Selecting from crystals of space group I-42m that contain sulfur by effective hole mass

This search covers 16 crystals of space group I-42m that contain sulfur. It seeks an effective hole mass of 1.21 mₑ (tolerance 0.07 mₑ) and calculates it with PBE in VASP for one candidate at a time.

The table lists the band gap of every candidate, taken from earlier calculations.

| candidate | band gap (eV) |
|---|---|
| HfAg4S4 | 1.07 |
| ZnAg2GeS4 | 0.49 |
| KLi2PS4 | 2.46 |
| Zr2HfTiS8 | 0.72 |
| SrLi2SnS4 | 2.46 |
| Li3PS4 | 2.80 |
| Li2Cu2SnS4 | 0.39 |
| ZnAg2SiS4 | 1.12 |
| Mg2ZnCdS4 | 2.28 |
| HfCu4S4 | 1.48 |
| In2TlSbS4 | 0.70 |
| Zr3HfS8 | 0.96 |
| Zn4TeSe2S | 1.19 |
| InTl2SbS4 | 0.92 |
| KNa2PS4 | 2.64 |
| Mg4TeSe2S | 2.38 |

Earlier results show a pattern for crystals of space group I-42m that contain sulfur. Those with a larger band gap mostly also have a larger effective hole mass, which guides the next pick.

Calculated first, Li2Cu2SnS4 has an effective hole mass of 0.30 mₑ.

That is too low, so a crystal with a larger band gap is next: HfCu4S4, at 1.48 eV. It gives 1.24 mₑ.

The match to 1.21 mₑ identifies this crystal as the one sought. Two runs were made in all.